The question is at which share of Sb replaced by As the volume per atom of GaSb (zinc blende) reaches 23.72 Å³, within 0.30 Å³. Calculations with PET-OMat-S in UPET are used to answer it. Runs can be carried out at 0, 25, 50, 75 and 100 %, and at no other setting.

At 25 %, the first calculation gives 28.41 Å³. Since the value is too high and one run gives no trend, a further run follows at 0 %. It gives 30.02 Å³. The last two runs define a straight line that meets the target at roughly 98 %. The setting 100 % lies closest to this. It gives 23.83 Å³. This lies within the tolerance of the target, and the search ends.